The aim is to find which of 12 crystals that contain carbon has a mean nearest-neighbour distance of 2.111 Å, within 0.030 Å, calculating one candidate at a time with r2SCAN+D3(BJ) in VASP 6.6.1.

The mean atomic mass is already known for each candidate and is listed below.

```
candidate    structure  mean atomic mass (u)
SeC2S2N2          Pnma                 27.88
H3CF            P2_1/c                  6.81
MnC2O6          P2_1/c                 19.44
TaNbSb2C4         P3m1                 70.68
Si2GeC           I-42d                 35.20
TeH3CCl3        P2_1/c                 31.12
NbSbC2          P6_3mc                 59.67
Si5C3            P-43m                 22.06
SnC        zinc blende                 65.36
LiC           P6_3/mmc                  9.48
SiAs2C          Pmn2_1                 47.48
Te2H3C4NO          P-1                 30.57
```

Guiding the choice is a rule from earlier results for crystals that contain carbon: a higher mean atomic mass mostly comes with a larger mean nearest-neighbour distance. For the first candidate, Te2H3C4NO, the mean nearest-neighbour distance comes out at 1.368 Å. Too low. Next is TaNbSb2C4, whose mean atomic mass of 70.68 u is higher, with a result of 2.097 Å. That matches 2.111 Å closely enough, so the search stops after two runs.